# A crystal with the wanted ionisation energy, picked from films that contain oxygen

Task: among 10 films that contain oxygen, find one with an ionisation energy of 5.70 eV to within 0.10 eV. Candidates are calculated one after another with HSE03 in VASP. Before these calculations, all structures had been relaxed with PBE. The table below gives the band gap of each candidate, taken from earlier calculations.

| candidate | crystal structure | film | band gap (eV) |
|---|---|---|---|
| SiGeN2O(010) | Cm | 7.5 Å | 2.5 |
| BaCeO2F2(11-20) | R3m | 4.1 Å | 3.6 |
| SiO2(0001) | P3_121 | 9.2 Å | 4.9 |
| TiO2(100) | Pbcn | 4.6 Å | 4.3 |
| ZrO2(100) | – | 9 Å, Zr at the surface | 4.1 |
| TeO2(010) | P2_12_12_1 | 10.2 Å | 3.8 |
| ZrTiO4(010) | P2_12_12 | 12.8 Å | 4.0 |
| HfTiO4(100) | I-4m2 | 7.8 Å | 4.2 |
| ZnCdO2(11-20) | P3m1 | 6.9 Å | 2.0 |
| Cu2O(111) | Pn-3m | 7.5 Å | 1.6 |

Among films that contain oxygen, a larger band gap mostly goes with a higher ionisation energy in earlier results. We use that to guide the choice.

We started with TiO2(100). Its ionisation energy comes out at 8.83 eV. Too high, so we chose Cu2O(111), with a smaller band gap of 1.6 eV. It gives 5.66 eV. So this crystal is the one the search was after. Done after two runs.